# Target lattice parameter c of CaClF (P4/nmm): search over share of Ca replaced by Ba

For CaClF (P4/nmm), the share of Ca replaced by Ba is to be found at which the lattice parameter c equals 7.174 Å to within 0.030 Å. The question is answered by calculations with PBE, using the unnamed plane-wave code. No settings other than 0, 25, 50, 75 and 100 % were considered in the calculations.

The value obtained in the first run, at 0 %, is 6.965 Å. A value that was too low was obtained in the first run, which used one of the two extreme settings. The remaining candidates all lay on one side, and 50 % was taken next. The result was 7.257 Å. A straight line through the last two runs reaches the target at about 36 %. The nearest available setting is 25 %, which gives 7.090 Å. Between the neighbouring settings 25 % and 50 % the result passes through the target 7.174 Å, but neither setting gives a value within the tolerance. A straight line through the two results meets the target at about 38 %. The closer setting is 50 %, with 7.257 Å.